### Adjustment of pressure to obtain a prescribed change in volume per atom for Cd4SiSnO8 (P2/m)

The pressure at which the change in volume per atom of Cd4SiSnO8 (P2/m) equals -3.5 % within 0.1 % is sought. Calculations are carried out with LAK in VASP 6.6.1. Runs are restricted to the settings 1.5, 3, 4.5 and 6 GPa.

Starting at 4.5 GPa, the first result is -2.7 %.

This value is above the target. Since the direction of the required change cannot be inferred from a single run, a second run is made at 1.5 GPa, which gives -1.0 %.

A linear estimate places the target at about 5.9 GPa. Since 6 GPa is the nearest setting available, the next run is made there, with a result of -3.5 %.

With this result inside the tolerance, the search is complete after three runs.